### Picking one of the crystals that contain indium to match an effective electron mass

The aim is to find, among 14 crystals that contain indium, one with an effective electron mass of 0.128 mₑ (tolerance 0.010 mₑ). Each candidate is calculated in turn with PBE+D4 in CP2K. Each candidate already has a calculated band gap from earlier work. These are the values:

```
candidate    structure  band gap (eV)
K4LiInF8          C2/m           3.91
In2SeS           P-6m2           0.37
Al3GaInSb5          Cm           0.68
NaCaIn3P4        P-43m           0.59
In2SeS           P-3m1           0.49
Al3GaInP5         Imm2           1.43
GaInSe2         P6_3mc           0.37
InP           wurtzite           0.61
AlGa2InAs4       P-4m2           0.37
Al2GaIn2Sb5         Cm           0.35
Al3Ga2InP6          Cm           1.47
BaInIO2           Cmcm           2.19
NaSrIn3P4        P-43m           0.34
AlGa2InP4        P-4m2           1.41
```

For crystals that contain indium, previous results show a trend: larger band gap, mostly larger effective electron mass. The choice of candidates follows it. First candidate: Al2GaIn2Sb5, with an effective electron mass of 0.029 mₑ. Since the value is too low, a larger band gap is needed. Al3GaInSb5, with 0.68 eV, gives 0.053 mₑ. Fitting a line through the last two results gives a band gap of roughly 1.71 eV. Of the remaining crystals, Al3Ga2InP6 comes closest with 1.47 eV, and gives 0.252 mₑ. The result is too high. AlGa2InP4, whose band gap is 1.41 eV and so smaller, gives 0.192 mₑ. Result after four runs: no hit. Based on the values so far and the search rule, the crystal being sought should have a band gap between 0.68 eV and 1.41 eV, but none of the untried candidates falls in that range. Closest was AlGa2InP4 at 0.192 mₑ.